Find the pressure for which the minimum direct gap of Ge2SiN4 (P2_1/m) is 3.142 eV, to within 0.030 eV. The minimum direct gap comes from WC calculations in GPAW. Before these calculations, the structures had been relaxed with PBEsol. The available settings are 0, 4, 8 and 12 GPa. There are no runs at any other setting.

We start at 0 GPa. That gives 2.956 eV. Too low at an extreme setting means the search can only move one way. The next run uses 8 GPa and returns 3.337 eV. Draw a straight line through the last two points: it hits the target near 3.9 GPa. We take 4 GPa, the closest setting, and get 3.156 eV. That is within the tolerance, so the search stops here.

All runs so far, in the sequence in which they were made, are collected below.

<table>
<tr><th>pressure (GPa)</th><th>minimum direct gap (eV)</th></tr>
<tr><td>0</td><td>2.956</td></tr>
<tr><td>8</td><td>3.337</td></tr>
<tr><td>4</td><td>3.156</td></tr>
</table>